### Search among crystals of space group R3m for a crystal with a prescribed electronic permittivity

The search concerned 13 crystals of space group R3m. An electronic permittivity of 5.2, with a tolerance of 0.3, was to be found, and the candidates were calculated one at a time at the PBE level with VASP.

The minimum direct gap of each candidate is known from earlier calculations and is listed below.

```json
[
  {"candidate": "Al7As5P2", "minimum direct gap (eV)": 1.95},
  {"candidate": "ScAlN2", "minimum direct gap (eV)": 3.14},
  {"candidate": "NaNbO3", "minimum direct gap (eV)": 3.41},
  {"candidate": "HfZnP2", "minimum direct gap (eV)": 1.53},
  {"candidate": "RbBrO3", "minimum direct gap (eV)": 4.03},
  {"candidate": "RbIO3", "minimum direct gap (eV)": 2.84},
  {"candidate": "RbClO3", "minimum direct gap (eV)": 5.35},
  {"candidate": "ScAlO3", "minimum direct gap (eV)": 4.34},
  {"candidate": "Al4AsP3", "minimum direct gap (eV)": 2.25},
  {"candidate": "RbScPBr", "minimum direct gap (eV)": 2.13},
  {"candidate": "MgTiO3", "minimum direct gap (eV)": 3.14},
  {"candidate": "AlBSbP", "minimum direct gap (eV)": 1.41},
  {"candidate": "ZnS", "minimum direct gap (eV)": 2.03}
]
```

Since, for crystals of space group R3m, a larger minimum direct gap has mostly been accompanied by a lower electronic permittivity in earlier results, candidates are chosen with this in view.

ScAlN2 was calculated first, yielding an electronic permittivity of 6.0. Since the last result was too high, a candidate with a larger minimum direct gap was taken. For NaNbO3 (3.41 eV), 5.1 was obtained. This crystal meets the tolerance and is recorded as the result of the search, which required two runs.